**Setting the density of states near the Fermi level of Ta2NbN3 (P-62m): a search over thickness of a film with (10-10) faces**

Calculations with PBEsol in VASP determine the thickness of a film with (10-10) faces at which Ta2NbN3 (P-62m) has a density of states near the Fermi level of 0.97 states/eV per atom, to within 0.03 states/eV per atom. The available settings are limited to 4.5, 9, 13.5 and 18 Å.

First run, at 18 Å: 0.31 states/eV per atom. The first run used the setting at one end of the range, and its value came out too low. That leaves only the settings on one side, so 9 Å is tried next. It gives 0.49 states/eV per atom.

The value moved toward the target without reaching it, so the next run goes further, to 4.5 Å. It gives 0.98 states/eV per atom. This is within tolerance. The search ends.